### Selecting from crystals that contain sodium by formation energy

Calculations with LDA in ABINIT 10.8.3, one candidate at a time, are to find which of 9 crystals that contain sodium has a formation energy of -3.028 eV/atom within 0.100 eV/atom. The table below lists the volume per atom of every candidate, taken from earlier calculations.

| candidate | volume per atom (Å³) |
|---|---|
| NaLi2Bi (Heusler) | 19.65 |
| NaLiTa2O6 (Cmmm) | 11.14 |
| NaLi2As (Heusler) | 15.37 |
| NaBr2F (P4/mmm) | 21.75 |
| Na2AuSn (F-43m) | 19.94 |
| NaH (rock salt) | 12.91 |
| NaTaO3 (P4/mbm) | 11.41 |
| NaLi2Sb (Heusler) | 18.38 |
| Na5Mg (P-62m) | 30.67 |

Among crystals that contain sodium, a larger volume per atom has mostly come with a higher formation energy in earlier results, which guides the selection. The calculation for Na5Mg, taken first, yields 0.052 eV/atom. Since the result lies above the target, the next candidate should have a smaller volume per atom. The choice is NaH (12.91 Å³), giving -0.297 eV/atom. Since the result is too high, NaLiTa2O6 is taken next, with its smaller volume per atom of 11.14 Å³. It gives -2.992 eV/atom. This is the crystal in question, and no further candidates need be examined.